Using PBEsol in VASP 6.6.1, I searched for the biaxial strain in the (001) plane at which Mg2Pb3SeS4 (Imm2) has a band gap of 0.912 eV, within 0.020 eV. Calculations are possible at 0, +1, +2 and +3 % only, and at no other setting.

My first run was at 0 %, and the result is 0.687 eV. At the extreme setting used first, the result was too low. I therefore turned to the remaining side and ran +1 %, which gives 0.808 eV.

Taking the last two runs and joining them by a straight line gives about +1.9 % for the target. Running +2 %, the closest available, gives 0.911 eV. I accepted this value, since it lies within the tolerance, and made no further runs.

The table below records every run, in the order in which I performed them.

| strain (%) | band gap (eV) |
|---|---|
| 0 | 0.687 |
| 1 | 0.808 |
| 2 | 0.911 |